## Selection among crystals that contain indium of a crystal with a prescribed mean nearest-neighbour distance

A mean nearest-neighbour distance of 2.599 Å, within 0.020 Å, is to be found among 14 crystals that contain indium. Calculations with r2SCAN in the unnamed code are carried out for one candidate at a time. The table below lists the known mean atomic mass of each candidate.

```
candidate     structure  mean atomic mass (u)
AgInTe2            C2/m                   119
Zn3InSe3S        P4/mmm                    72
In3Ru2Pb           Pmma                   126
InSbTe4            Cmmm                   124
GaInAs2             R3m                    84
ScGa2InSe6         Imm2                    77
Al2InBN4          P-42m                    29
In5As4P              Cm                    90
Al3InAs4           Pmm2                    62
Ga3InAsP3          Amm2                    61
Ba10Al10InPb       Pmm2                    89
Ga4In2As3P3          P1                    69
In2AsP             R-3m                    84
Ga3InAs4           P3m1                    78
```

Among crystals that contain indium, earlier results indicate that the mean nearest-neighbour distance is mostly larger where the mean atomic mass is higher. The candidates are selected with this in mind.

The search begins with ScGa2InSe6, and its mean nearest-neighbour distance is found to be 2.540 Å.

The value is too low. The next candidate is therefore GaInAs2, whose mean atomic mass is higher, at 84 u, and for which 2.502 Å is obtained.

The result for GaInAs2 moved away from the target, contrary to the rule of thumb, so the mean atomic mass evidently does not account for everything. The search is continued. A crystal with a higher mean atomic mass is needed because the last value is too low. The choice falls on In5As4P (mean atomic mass 90 u), which gives 2.612 Å.

This crystal meets the target of 2.599 Å within the tolerance and is thus the one that was sought. The search required three runs.